# Solution: the share of Cu replaced by Zn needed for a given volume per atom of SrCu5 (P6/mmm)

Problem: find the share of Cu replaced by Zn for which the volume per atom of SrCu5 (P6/mmm) is 16.216 Å³, within 0.100 Å³. Method: calculations with PBEsol, carried out in the unnamed plane-wave code. We are restricted to runs at 0, 40, 60, 80 and 100 %.

The first run, at 100 %, gives 17.750 Å³.
Next comes 80 %, which gives 17.288 Å³. It is chosen because the first run, made at the extreme setting, gave a value that was too high, so only settings on the opposite side are left to try.
A straight line through the last two runs reaches the target at about 34 %. The nearest available setting is 40 %, which gives 16.260 Å³.
This meets the target of 16.216 Å³ within the tolerance, and the search ends.